### Strain along [010] under uniaxial stress as a means to set the maximum zone-centre phonon frequency without LO shift of CsCdI2Br (Pmmm)

We determine, with LDA in CP2K 2026.2, the strain along [010] under uniaxial stress at which CsCdI2Br (Pmmm) attains a maximum zone-centre phonon frequency without LO shift of 185.1 cm⁻¹ to within 2.0 cm⁻¹. The accessible settings are restricted to -1.2, 0, +1.2 and +2.4 %.

A first calculation at +1.2 % yields 153.9 cm⁻¹. Too low, but the trend is not yet known. A second run at -1.2 % yields 186.3 cm⁻¹. This satisfies the tolerance, and the search is complete after two runs.